**Finding the share of Se replaced by S at which Ga2AgAsSe2 (I-4m2) reaches a target transverse speed of sound**

Target: a transverse speed of sound of 2.26 km/s ± 0.01 km/s for Ga2AgAsSe2 (I-4m2). Runs with PBEsol in VASP vary the share of Se replaced by S until the target is met. Runs are possible only at 0, 25, 50, 75 and 100 %.

At 25 %, the first result is 2.12 km/s. The value is too low. To learn which way it moves, we run at 75 % as well and obtain 2.26 km/s. The result is close enough to the target of 2.26 km/s. The search stops here.